At which strain along [010] under uniaxial stress does the minimum direct gap of W2Mo2SeS7 (Pm) reach 1.249 eV, within 0.005 eV? Calculations with PBE+D3(BJ) in GPAW answer this. No setting other than -3, -2, -1 and 0 % can be run.

A first calculation at 0 % yields 1.344 eV. Since the first run was already at an end of the range and came out too high, all remaining settings lie on one side. −2 % is next and gives 1.285 eV. From a straight line through the last two runs, the estimate is −3.2 %. The run at −3 %, nearest to it, gives 1.250 eV. The target, 1.249 eV, is met within tolerance, and the search ends.